At which biaxial strain in the (001) plane does the mean nearest-neighbour distance of Ta3VO10 (Pm) come to 1.869 Å, give or take 0.001 Å? We answer this with SevenNet-0 runs in SevenNet 0.13.0. The available settings are limited to -1, 0, +1 and +2 %, and the answer must be sought among these.

Run 1 at 0 % gives 1.873 Å.

Too high so far. To see which direction helps, a second run at +1 %: 1.869 Å. Good enough. At +1 % the result is 1.869 Å, so we stop here after two runs.